Here is how I found the pressure at which Ga2TeSe (R3m) has a mean nearest-neighbour distance of 2.441 Å, to within 0.004 Å. All runs were done with SevenNet-0+D3(BJ) in SevenNet. I should add that I can only run the calculations at 0, 2, 4 and 8 GPa and at nothing in between.

At 8 GPa, the first calculation came out at 2.408 Å.

Since the value was too low and pressure usually brings the atoms closer together, the sensible next step was 4 GPa. It gave 2.443 Å.

Since this lies within the tolerance, the search was complete after two runs.

Interpolating between the runs, exactly 2.441 Å would be reached at about 4.23 GPa.